Among 12 crystals of two elements, I'm looking for one whose band gap comes to 1.423 eV, within 0.070 eV. Method: optB88-vdW in VASP 6.6.1, one candidate per run. All structures come from an earlier relaxation with rVV10. The candidates, with their mean atomic mass, which is known already:

| candidate | structure | mean atomic mass (u) |
|---|---|---|
| GeTe | rock salt | 100 |
| GeTe | R-3m | 100 |
| CoI2 | C2/m | 104 |
| SnO | Cmce | 67 |
| B3As | Cm | 27 |
| MoO3 | P2_1/m | 36 |
| GeTe | Pnma | 100 |
| MoO3 | P2_1/c | 36 |
| Sb3As | Cm | 110 |
| MoO3 | Pnma | 36 |
| SnSe | Cmcm | 99 |
| SnS | Pnma | 75 |

For crystals of two elements, previous results show the band gap is mostly smaller where the mean atomic mass is higher. We use this to pick the next candidate.

I started with Sb3As, which gives a band gap of 0.000 eV. That's too low, so next is a crystal with a lower mean atomic mass: MoO3 (P2_1/c), at 36 u. It gives 1.737 eV. The result is above the target, so the next candidate should have a higher mean atomic mass. SnS has 75 u and comes out at 1.021 eV. Too low. Going to a lower mean atomic mass, I picked SnO (67 u), which gives 1.427 eV. So this crystal is the one, and no further candidates need checking.